This protocol describes a search for the strain along [0001] under uniaxial stress at which the band gap of BaCO3 (R3m) equals 6.923 eV within 0.020 eV. All runs use G0W0@PBE in ABINIT. Structural relaxation was done beforehand, with r2SCAN. Each run must use one of the settings 0, +1.5, +3 and +4.5 %. Other settings are not available.

Run 1 is made at 0 %. Result: 7.117 eV. Because the opening run was made at an extreme setting and already gave a value that is too high, the search can only move in one direction. We continue with +3 %, which yields 6.930 eV. Since this value is within the tolerance, we stop here, after two runs.